The band gap of SiGe (wurtzite) as a function of biaxial strain in the (0001) plane

The aim was to find the biaxial strain in the (0001) plane at which SiGe (wurtzite) has a band gap of 0.528 eV, to within 0.007 eV, using r2SCAN calculations in GPAW. Calculations are available only at -2.4, -1.6, -0.8 and 0 %, so the answer is limited to these settings.

A first calculation at 0 % yields 0.667 eV. With the first run at an extreme setting giving too high a value, there was only one way to go, and -1.6 % was run next, giving 0.598 eV. The last step helped but did not go far enough, so -2.4 %, further along, came next and gave 0.528 eV. The target, 0.528 eV, is thus reached within the tolerance after three runs, and the search ends.

All of these runs are collected in the following table in the order in which they were carried out.

| strain (%) | band gap (eV) |
|---|---|
| 0 | 0.667 |
| -1.6 | 0.598 |
| -2.4 | 0.528 |